The goal is the pressure that brings the volume per atom of Ta4NbVN6 (P-6) to 10.65 Å³, with a tolerance of 0.01 Å³. The runs use PET-OMAD-S in UPET 0.3.1. Only the settings 0, 2.5, 5 and 7.5 GPa are available for runs.

At 0 GPa, the first calculation yields 10.91 Å³.
Because pressure lowers the volume per atom, a result that is too high points to 5 GPa as the next setting. That run gives 10.73 Å³.
The last two runs, joined by a straight line, point to roughly 7.2 GPa. At 7.5 GPa, the nearest available setting, the result is 10.65 Å³.
The target of 10.65 Å³ is met within the tolerance, so no further run is needed.